### Tuning Al2InN3 (Cm) to a target strain normal to the plane by way of the biaxial strain in the (010) plane

Goal: find the biaxial strain in the (010) plane at which the strain normal to the plane of Al2InN3 (Cm) reaches 0.81 %, within 0.20 %. Calculations with PBE in VASP answer this. Runs are possible only at -2.4, -1.2, +1.2 and +2.4 %.

At +1.2 % the result is -0.75 %. A crystal that is stretched in a plane usually gets thinner across it. With the current value too low, that points to -1.2 %, which gives 0.86 %. The search ends with this run, as the result lies within the tolerance. An interpolation between runs puts exactly 0.81 % at about -1.13 %.